A target maximum zone-centre phonon frequency without LO shift among crystals of three elements

This part records a search among 11 crystals of three elements for a maximum zone-centre phonon frequency without LO shift of 541.6 cm⁻¹, within 40.0 cm⁻¹. Each candidate was calculated on its own with rev-vdW-DF2 in VASP. From earlier calculations I already have the volume per atom of every candidate. They are listed here:

\begin{tabular}{lr}
\hline
candidate & volume per atom (Å³) \\
\hline
SnPbI4 (R-3m) & 41.7 \\
ZrPbBr6 (P312) & 34.6 \\
SiCO4 (Cmmm) & 7.6 \\
As2Te2Se (R-3m) & 26.6 \\
MoSnS4 (P-3m1) & 20.2 \\
B2SbN3 (P6\_3/mcm) & 10.8 \\
CdGeO2 (P4mm) & 14.4 \\
WMoTe4 (P-6m2) & 25.4 \\
Cd3H4O5 (P-3m1) & 10.8 \\
Sc2Ge2O5 (P-3m1) & 13.1 \\
Ge2SeS (R-3m) & 21.1 \\
\hline
\end{tabular}

I chose candidates using a trend from earlier results for crystals of three elements. Within this group, a larger volume per atom is mostly accompanied by a lower maximum zone-centre phonon frequency without LO shift.

I calculated B2SbN3 first. The result was 1150.5 cm⁻¹. Too high. I picked CdGeO2 next, with a larger volume per atom of 14.4 Å³, and obtained 454.0 cm⁻¹. A linear estimate from the last two results points to a volume per atom of about 13.9 Å³. Among those left, Sc2Ge2O5 with 13.1 Å³ comes closest, and its result was 527.6 cm⁻¹. The value is close enough to 541.6 cm⁻¹, so this crystal is the one I wanted, found after three runs.